### Mean nearest-neighbour distance of Mg2Si (antifluorite) as a function of strain along [001] under uniaxial stress

For Mg2Si (antifluorite), the mean nearest-neighbour distance depends on strain along [001] under uniaxial stress. Which value gives 2.731 Å, within 0.002 Å? PBEsol calculations in VASP decide. Each run must use one of the listed settings. These are -3, -1.5, 0, +1.5 and +3 %.

We start at 0 %. The result is 2.739 Å.

We know that stretching a crystal usually moves its atoms apart. The current value is too high. This points to −3 % as the next setting. The result is 2.722 Å.

Draw a straight line through the last two results. It hits the target at about −1.4 %. We run the nearest setting, −1.5 %, and get 2.730 Å.

It meets the tolerance. In total the search took three runs.